### Searching crystals that contain mercury for a target density of states near the Fermi level

Task: find which of 11 crystals that contain mercury has a density of states near the Fermi level of 0.97 states/eV per atom within 0.03 states/eV per atom, calculating the density of states near the Fermi level with r2SCAN+rVV10 in VASP 6.6.1 for one candidate at a time. The crystal structures were relaxed beforehand with r2SCAN. Known mean atomic mass of each candidate:

\begin{tabular}{lrr}
\hline
candidate & structure & mean atomic mass (u) \\
\hline
Hg4SeS3 & C2/m & 122.19 \\
Cd4HgO5 & I4/m & 73.02 \\
Hg4SnS5 & R-3m & 108.14 \\
Mg2ZnHgO4 & P4/mmm & 47.32 \\
HgPt3 & Cu3Au type & 196.46 \\
Y3Mg3Ag2Hg & Amm2 & 84.00 \\
AuHg2Bi & F-43m & 201.78 \\
CdHg2SnTe4 & Pmmm & 142.84 \\
NaHgSb & P4/nmm & 115.11 \\
HgPb2Te2Se & I4mm & 158.19 \\
ZrHg3 & Cu3Au type & 173.25 \\
\hline
\end{tabular}

Among crystals that contain mercury, a higher mean atomic mass has mostly gone with a higher density of states near the Fermi level in earlier results, and the choice follows this.

1. The first candidate is ZrHg3, with a density of states near the Fermi level of 0.83 states/eV per atom.
2. The result is too low. HgPt3, with the higher mean atomic mass of 196.46 u, follows and gives 0.96 states/eV per atom.

So this crystal is the one sought.